The task is to find, among 10 crystals of two elements, one whose transverse speed of sound equals 1.684 km/s within 0.100 km/s. Calculations with PET-MAD-S 1.6 in UPET 0.3.1 are done one candidate at a time.

We begin with known results. Earlier calculations provide the mean nearest-neighbour distance of each candidate, as listed below.

| candidate | mean nearest-neighbour distance (Å) |
|---|---|
| NbMo3 (Immm) | 2.739 |
| ZrIn3 (Cu3Au type) | 3.164 |
| TaMo3 (Fm-3m) | 2.760 |
| Nb3Se4 (P6_3/m) | 2.610 |
| GaN (wurtzite) | 1.945 |
| CdSb2 (P2_1/m) | 2.966 |
| NbGe (rock salt) | 2.620 |
| TeO3 (R-3c) | 1.932 |
| Sn5C3 (P-43m) | 2.325 |
| Nb2W3 (I4/mmm) | 2.773 |

We draw on earlier results for crystals of two elements. In these, a larger mean nearest-neighbour distance usually comes with a lower transverse speed of sound. The search is guided accordingly.

First, Sn5C3 is calculated. Its transverse speed of sound is 2.506 km/s.

This is too high. The next candidate should have a larger mean nearest-neighbour distance. We take NbGe, with a mean nearest-neighbour distance of 2.620 Å. It gives 2.244 km/s.

Too high. We move to a larger mean nearest-neighbour distance and select Nb2W3, with 2.773 Å. There the value is 2.312 km/s.

Contrary to the guide, Nb2W3 took us further from the target. Evidently the mean nearest-neighbour distance does not decide everything. We go on. Since the result is too high, we turn to a larger mean nearest-neighbour distance and take CdSb2 (2.966 Å). It gives 1.637 km/s.

The search is complete after four runs. This is the crystal sought.